## Band gap of ZnSiN2 (Pna2_1) against strain along [100] under uniaxial stress, aiming for a target value

The question is at what strain along [100] under uniaxial stress the band gap of ZnSiN2 (Pna2_1) reaches 4.960 eV, to within 0.007 eV. It is answered by calculations with HSE06@PBE in GPAW. These runs used structures relaxed previously with PBEsol. We can run at -1.5, -0.75, 0, +0.75 and +1.5 % and at no other settings.

Starting at -1.5 %, the result is 5.012 eV. As the opening run used the end-most setting and the result was too high, the search can only go one way from here. 0 % gave 4.944 eV.

Since the results at -1.5 % and 0 % bracket the target, we try -0.75 %, which lies between them, and get 4.980 eV. Neither -0.75 % nor 0 % is close enough, although 4.960 eV lies between their results and no setting exists in between. The nearer of the two is 0 %, at 4.944 eV. A linear estimate gives roughly -0.33 % for the target.